### Crystals of space group Amm2 with a desired density

Among 16 crystals of space group Amm2, we seek one with a density of 7.578 g/cm³ ± 0.300 g/cm³, computing candidates in turn with r2SCAN using the unnamed code. The mean atomic mass, already known, is listed for each candidate:

| candidate | mean atomic mass (u) |
|---|---|
| Ag5PS4I2 | 79.36 |
| Al3CoRhRu | 57.31 |
| MgV2O6 | 24.69 |
| TaNb2N3 | 68.13 |
| Ti3Nb3Si4 | 53.47 |
| HfWO5 | 63.19 |
| Al3NiCuPt | 66.38 |
| Nb6PbS16 | 55.55 |
| AlGa2InAs4 | 72.62 |
| HfTaNb4N6 | 67.93 |
| In4Ag3 | 111.84 |
| Y2AlRe2Sb | 116.50 |
| MgZn | 44.84 |
| BaSrTi2O6 | 41.67 |
| In4SiSnO10 | 47.88 |
| Al2Ga2SbAs3 | 67.49 |

Earlier results show that crystals of space group Amm2 with a higher mean atomic mass mostly have a higher density. The selection follows this trend.

We start with In4SiSnO10, whose density comes out as 6.044 g/cm³. Too low. A higher mean atomic mass is needed, so HfWO5 (mean atomic mass 63.19 u) is calculated, giving 7.445 g/cm³. The search stops here: this is the crystal sought.